The lattice parameter a of Nb3WO8 (C2/m) was to be brought to 9.9197 Å, within 0.0020 Å, by choice of the share of Nb replaced by Ta. The runs used PBEsol in VASP. No runs were possible between or beyond the listed settings, which were 0, 33.3, 66.7 and 100 %.

The first run, at 0 %, gave 9.8914 Å. After the first run at an extreme setting gave a value that was too low, the search was limited to settings on one side. The result for 33.3 % was 9.8936 Å. The last step had gone the right way but not far enough, so the next run was made further on, at 100 %. It gave 9.9233 Å. With the target between the values at 33.3 % and 100 %, the next run was placed at 66.7 %. It gave 9.9130 Å. The search stopped here with no setting inside the tolerance. The target, 9.9197 Å, lay between the results of the adjacent settings 66.7 % and 100 %, and neither was within the tolerance. Of the two, 100 % was closer, with 9.9233 Å. A straight line between the results met the target at about 88 %.